Controlling the lattice parameter a of Mn2Fe2CoNi3 (P4mm) with the pressure

The question here is at which pressure the lattice parameter a of Mn2Fe2CoNi3 (P4mm) comes to 2.41 Å, to within 0.01 Å. Calculations with PBEsol in VASP are used to find it. We are restricted here to a fixed set of settings, namely 0, 5, 10 and 20 GPa.

A first run at 0 GPa gives a value of 2.43 Å.

The result is too high. Physics helps with the next choice here: pressure usually shortens the lattice parameters. Following this, we move to 5 GPa, which gives 2.41 Å.

This is within the tolerance, so the search ends here.